# Exercise: setting the minimum direct gap of AlAs (zinc blende) by changing the pressure

Using r2SCAN in GPAW 26.7.0, we search for the pressure at which the minimum direct gap of AlAs (zinc blende) equals 2.79 eV within 0.01 eV. Keep in mind that runs exist for 0, 0.5, 1, 1.5 and 2 GPa only.

The calculation at 0 GPa comes out at 2.62 eV.

Our first run sat at the end of the range of settings, and its value came out too low. Only settings on one side remain, so we try 0.5 GPa next, which gives 2.67 eV.

Fitting a straight line through the last two runs gives about 1.70 GPa for the target. The next run is therefore at 1.5 GPa, the nearest available setting, and gives 2.78 eV.

We are within the tolerance now, so the search stops here after three runs.